Selecting from crystals of three elements by band gap

The aim is to find which of 12 crystals of three elements has a band gap of 2.414 eV, within 0.100 eV. The band gap is calculated for one candidate at a time with PBEsol+U in Quantum ESPRESSO 7.5. Earlier calculations give the volume per atom for every candidate, as shown in the following table.

| candidate | structure | volume per atom (Å³) |
|---|---|---|
| Zr3TiO8 | P-43m | 10.74 |
| LiCrO2 | R-3m | 8.87 |
| Zn4Se3S | P-43m | 21.75 |
| PbTiO3 | Amm2 | 12.34 |
| TiSiO4 | I-4m2 | 10.14 |
| ZrTiO4 | I-4m2 | 12.83 |
| ZnHg3Se4 | Amm2 | 27.23 |
| ZnHgSe2 | P3m1 | 25.62 |
| HfSiO4 | Cmmm | 10.15 |
| FeRuSe4 | P2/m | 17.25 |
| MgZn3Se4 | P-4m2 | 23.31 |
| HfTiO4 | I4_1/a | 10.51 |

The candidates are crystals of three elements. For such crystals of three elements, earlier results link a larger volume per atom with a smaller band gap in most cases. The choice relies on this link.

Starting with HfSiO4, the result is 1.849 eV. To bring the value up, LiCrO2 is calculated next, with a smaller volume per atom of 8.87 Å³. It yields 2.450 eV. This crystal is the one that was looked for, and the search ends here.